The search covers 11 iridium-doped crystals, looking for a change in volume per atom of −0.49 % within 0.04 %, and each candidate is calculated individually with PBE in the unnamed plane-wave code.

Earlier calculations already give the distance to the site's neighbours for every candidate, as listed here:

```
candidate   crystal structure                      defect  mean distance to neighbours (Å)
Cu3Pt              Cu3Au type  Ir-doped, cell of 32 atoms                            2.620
Al3CoNiPt                C2/m  Ir-doped, cell of 24 atoms                            2.735
Os                        hcp  Ir-doped, cell of 36 atoms                            2.732
CoNiCu2                    Cm  Ir-doped, cell of 24 atoms                            2.564
PdTe2                    Pa-3  Ir-doped, cell of 24 atoms                            2.686
TaRuSb           half-Heusler  Ir-doped, cell of 24 atoms                            2.705
Ti2AlPt2P                 R3m  Ir-doped, cell of 24 atoms                            2.542
GaHg2PtPb2               R-3m  Ir-doped, cell of 24 atoms                            2.886
AlRh                CsCl type  Ir-doped, cell of 32 atoms                            2.603
Al5Rh2               P6_3/mmc  Ir-doped, cell of 28 atoms                            2.545
PtSi                     Pnma  Ir-doped, cell of 32 atoms                            2.668
```

For iridium-doped crystals, earlier results show that the change in volume per atom is mostly smaller where the distance to the site's neighbours is larger, so the search follows that trend. Starting with Ir-doped Cu3Pt, the calculation gives −0.27 %. Being too high, this calls for a candidate with a distance to the site's neighbours that is larger. Ir-doped PtSi, at 2.668 Å, gives −0.52 %. This is the crystal we were looking for, so the search stops here.